Calculations with PBEsol+U in VASP were made to find at which strain along [0001] under uniaxial stress the volume per atom of LuZn3As2P (P-6m2) would come to 24.409 Å³, with a tolerance of 0.020 Å³. Calculations could be performed at -1, -0.5, 0, +0.5 and +1 %, and at these settings alone.

The value obtained in the first run, at 0 %, was 24.220 Å³. So far the result had been too low. It is known that stretching a crystal usually gives it more volume. The search therefore moved to +1 %, and this gave 24.420 Å³.

It fell within the tolerance, so the search stopped at this point. Interpolated between the runs, the setting for exactly 24.409 Å³ came out at about +0.945 %.